### Adjusting the biaxial strain in the (0001) plane to set the volume per atom of NbW2MoS8 (P3m1)

Using PBE+D3(BJ) in GPAW 26.7.0, we seek the biaxial strain in the (0001) plane for which the volume per atom of NbW2MoS8 (P3m1) comes to 17.6 Å³, allowing a tolerance of 0.1 Å³. Runs were possible at -1, 0, +1 and +2 % and at no other settings, which limits the question to these points.

Starting at −1 %, the calculation returns 17.3 Å³.

The value so far was too low. Because stretching a crystal usually gives it more volume, the next run used 0 %, which gave 17.6 Å³.

The result falls within the tolerance, which ends the search after two runs.